## Finding the share of Si replaced by Sb that gives Ti3TaSi8 (Amm2) the wanted lattice parameter a

This search concerns Ti3TaSi8 (Amm2). We want the share of Si replaced by Sb at which its lattice parameter a is 7.192 Å, within 0.010 Å. All runs use PBE in VASP. You can run the calculation at 0, 4.17, 6.25 and 12.5 %, but at no other setting.

The first run is at 6.25 %. It gives 7.262 Å. The value is too high. We do not yet know the direction. A second run at 12.5 % gives 7.420 Å.

A straight line through the last two runs reaches the target at about 3.5 %. The nearest available setting is 4.17 %. It gives 7.237 Å. That was the right direction, but we are not there yet. Next we run at 0 %. It gives 7.190 Å. At 0 % we get 7.190 Å. This meets the target of 7.192 Å. It took four runs.